## Reaching a target mean nearest-neighbour distance in Pt2SnSe6 (P-3m1) by varying the biaxial strain in the (0001) plane

At which biaxial strain in the (0001) plane does the mean nearest-neighbour distance of Pt2SnSe6 (P-3m1) come to 2.5860 Å, within 0.0010 Å? This is determined here by calculations with r2SCAN+D3(BJ), carried out in VASP. Runs can be performed at 0, +1, +2 and +3 %, and at no settings in between.

The first run, at 0 %, gives 2.5773 Å.

At this point the result is too low. It is known that stretching a crystal usually moves its atoms apart. This points the search toward +1 %, where the value is 2.5865 Å. The result lies within the tolerance, and the search is complete after two runs.